The aim of this numerical experiment is to find, among 13 crystals of two elements, one whose density is 18.40 g/cm³ within 0.60 g/cm³. The density is calculated with MS2 in VASP 6.6.1, one candidate at a time. For every candidate the mean atomic mass is known in advance, and it is given in the table below.

| candidate | mean atomic mass (u) |
|---|---|
| YZn (CsCl type) | 77.1 |
| Al2Rh (antifluorite) | 52.3 |
| Al2Ir (antifluorite) | 82.1 |
| MnPt3 (Cu3Au type) | 160.0 |
| InAs (wurtzite) | 94.9 |
| Si3Sn (P-4m2) | 50.7 |
| MgPd (CsCl type) | 65.4 |
| Ir3Mo (Cu3Au type) | 168.2 |
| Ta3W5 (Pmmm) | 182.8 |
| AlN (wurtzite) | 20.5 |
| AlSb (zinc blende) | 74.4 |
| ZrC (zinc blende) | 51.6 |
| TiSi2 (Fddd) | 34.7 |

In earlier results for crystals of two elements, those with a higher mean atomic mass have mostly shown a higher density too, and the selection of candidates relies on this.

As the first candidate we take YZn. Its density comes out at 5.75 g/cm³. To raise the value toward the target, a crystal with a higher mean atomic mass is chosen next: Ta3W5, at 182.8 u, which gives 18.80 g/cm³. That agrees with the target of 18.40 g/cm³ closely enough, so this is the crystal in question, and the search stops.